# Screening crystals of space group Cm by band gap

We want a crystal with a band gap of 0.77 eV, within 0.07 eV, from a list of 13 crystals of space group Cm. Method: LDA, program: CP2K 2026.2, one candidate per run. The crystal structures were relaxed beforehand with PBE. The mean atomic mass of each candidate is already known:

| candidate | mean atomic mass (u) |
|---|---|
| AlGa2InO6 | 38 |
| Al3GaO6 | 25 |
| Zn4TeSeS2 | 67 |
| MgZn2O3 | 34 |
| SiGe2Pb | 95 |
| Al3In4BN8 | 41 |
| Al4GaAsP4 | 38 |
| YAlGa2N4 | 39 |
| Ga7Sb3P4 | 70 |
| Mg10AlIn3 | 44 |
| BiSb3Te4Se2 | 124 |
| CrMo7N8 | 52 |
| Al2Ga4As3P3 | 54 |

In earlier results for crystals of space group Cm, those with a higher mean atomic mass mostly showed a smaller band gap. So we lean on the mean atomic mass when choosing. The first run is AlGa2InO6, giving 1.83 eV. Since the value exceeds the target, the next candidate is Zn4TeSeS2, whose mean atomic mass is higher at 67 u. Its result is 0.71 eV. That settles it: this is the crystal we were looking for.